## Finding the strain along [0001] under uniaxial stress that gives In2SbAs (P3m1) a chosen uniaxial stress

The task here is to find the strain along [0001] under uniaxial stress that brings the uniaxial stress of In2SbAs (P3m1) to -1.784 GPa, with a tolerance of 0.200 GPa. The answer comes from calculations with PBE using GPAW. Calculations are available only at the following settings: -3, -1.5, +1.5 and +3 %.

A first run at +3 % yields 2.257 GPa. The value so far is too high. Since more stretching needs more tensile stress, the next setting should lie on the side this indicates, so we try +1.5 %. It gives 1.150 GPa. If we draw a straight line through the last two results, it meets the target near -2.5 %. We run at -3 %, the closest setting available, and obtain -2.355 GPa. Since the target falls between the values at -3 % and +1.5 %, we try -1.5 %, which lies between them, and obtain -1.179 GPa. The results for -3 % and -1.5 % enclose the target of -1.784 GPa. These two settings are neighbours, so there is nothing in between to try, and neither result lies within the tolerance. The closest result is the one for -3 %, namely -2.355 GPa. On a straight line between the two, the target corresponds to roughly -2.3 %.